Search for the biaxial strain in the (0001) plane that brings the volume per atom of MgAl2SnO6 (P-3m1) to 11.20 Å³, within 0.01 Å³. The values are calculated with PBE+D3(BJ) in VASP. The calculations can be done at -3, -2, -1 and 0 % and at no other setting.

First run: 0 %, giving 11.27 Å³. Because stretching a crystal usually gives it more volume and the current value is too high, the next setting to try is −2 %. This yields 11.10 Å³. From the last two runs, a straight line puts the target at about −0.8 %. At −1 % the value is 11.20 Å³. The tolerance is met. The search stops here.

The table lists all runs described above, in the order they were made.

```
strain (%)  volume per atom (Å³)
0                          11.27
−2                         11.10
−1                         11.20
```